Our aim was to tune the biaxial strain in the (001) plane until the band gap of SiGeO4 (Cmmm) came within 0.02 eV of 3.05 eV. All runs were done in VASP 6.6.1 with PBEsol. The calculations could be done at 0, +1, +2 and +3 % only.

At +3 %, the result is 2.71 eV.

The value from the first run, at the extreme setting, was too low. With only one direction left to go, we moved on to +1 %. This run gave 2.91 eV.

Drawing a straight line through the last two results puts the target near -0.4 %, so we ran the closest available setting, 0 %, and got 3.04 eV.

That lies within the tolerance of the target, so no more runs are needed.